Searching among crystals that contain gallium for a target formation energy

The aim is to find which of 9 crystals that contain gallium has a formation energy of -0.4458 eV/atom within 0.0800 eV/atom. Calculations with PBE in VASP 6.6.1 treat the candidates one after the other.

For every candidate, the mean atomic mass is already known and appears in the table below.

| candidate | structure | mean atomic mass (u) |
|---|---|---|
| GaCuF4 | R-3m | 34.88 |
| GaNi15Cu4 | P4/mmm | 60.22 |
| AlGa3O6 | R-3 | 33.21 |
| AlGa2BSb4 | Pm | 83.03 |
| Ba2TaGaO6 | P4/mmm | 62.13 |
| NdGa4Co9 | I4/mcm | 68.11 |
| SrLi3GaTe4 | P-43m | 76.51 |
| Al2GaSb3 | Cc | 81.49 |
| AlGa3Au4O8 | P-3m1 | 72.00 |

We select candidates using earlier results for crystals that contain gallium, in which a higher mean atomic mass mostly accompanies a higher formation energy. The first candidate is AlGa2BSb4, whose formation energy comes out at 0.0816 eV/atom. Since the result is too high, the next candidate has a lower mean atomic mass. AlGa3Au4O8 (72.00 u) gives -1.3366 eV/atom. A straight line through the last two results puts the target at a mean atomic mass of about 78.93 u. Of the remaining candidates, SrLi3GaTe4 comes closest (76.51 u) and gives -0.7386 eV/atom. A linear estimate from the last two results places the target near a mean atomic mass of 78.72 u. The nearest remaining candidate, Al2GaSb3 with 81.49 u, yields -0.1627 eV/atom. After four runs, we close the search without a suitable crystal. To meet the target of -0.4458 eV/atom, the crystal needs a mean atomic mass between 76.51 u and 81.49 u according to the data and the search rule. No remaining candidate falls in this interval, and Al2GaSb3 comes closest at -0.1627 eV/atom.